The aim is to find, among 13 crystals of three elements, one with a density of 13.2 g/cm³, within 0.4 g/cm³. Candidates are calculated one by one with PBEsol in the unnamed code. For guidance, the mean atomic mass of each candidate is given here.

```
candidate  structure  mean atomic mass (u)
W2SiC           Pmm2                   102
SiGe2Sn       Pmn2_1                    73
ZrCoGe2       P4/nmm                    74
ZrTiC2        P4/nmm                    41
ScB2N3          C2/m                    18
Al6Cu5Pt        Pmmm                    56
LuCuO2          R-3m                    68
Ta3MoN2         P3m1                   111
ErVC2           R-3m                    61
Al2CuPt3      P4/mmm                   117
Ag2BC2        I4/mmm                    50
ZrSn2N4          R3m                    55
NbAs2O6         Pbca                    38
```

Among crystals of three elements, earlier results link a higher mean atomic mass to a higher density in most cases. The search uses this. The first candidate is SiGe2Sn, with a density of 4.9 g/cm³. Below the target. Next is Al2CuPt3, whose mean atomic mass is higher at 117 u, giving 14.0 g/cm³. A straight line through the last two results puts the target at a mean atomic mass of about 113 u. Of the remaining candidates, Ta3MoN2 comes nearest, at 111 u, and gives 14.3 g/cm³. Contrary to the rule, the result for Ta3MoN2 is further from the target. Other factors besides the mean atomic mass play a part, and the search proceeds. A lower mean atomic mass should lower the result, so W2SiC (102 u) follows and gives 13.1 g/cm³. With this result, the crystal sought is found after four runs.